The question here is which of 11 crystals of three elements has a Debye temperature of 204.5 K, within 9.0 K, with the Debye temperature calculated for one candidate at a time at the PET-OMat-S level in UPET 0.3.1. The table below lists the volume per atom of each candidate, taken from earlier calculations.

\begin{tabular}{lrr}
\hline
candidate & structure & volume per atom (Å³) \\
\hline
NbAl2Ni & I-4m2 & 14.82 \\
MnNi2Sb & Pm-3m & 14.37 \\
Al4SbAs3 & Pmm2 & 25.09 \\
K4CuP2 & R-3m & 34.02 \\
Ni6SiS2 & I4mm & 12.17 \\
Ga2AsP & R-3m & 18.37 \\
Pt2SiGe & Pmma & 15.75 \\
Ta2WMo2 & Fmmm & 16.78 \\
Ni2PBr & P-4m2 & 17.53 \\
Ga3InSb4 & P3m1 & 31.69 \\
ScRu3C & Pm-3m & 13.56 \\
\hline
\end{tabular}

Since earlier results for crystals of three elements show that those with a larger volume per atom mostly have a lower Debye temperature, the volume per atom of each candidate offered a guide to where its Debye temperature would lie. Beginning with Pt2SiGe, one obtains a Debye temperature of 254.7 K. Because the last value is too high, Ni2PBr is chosen next for its larger volume per atom of 17.53 Å³, yielding 206.0 K. At 206.0 K, Ni2PBr meets the target, completing the search in two runs.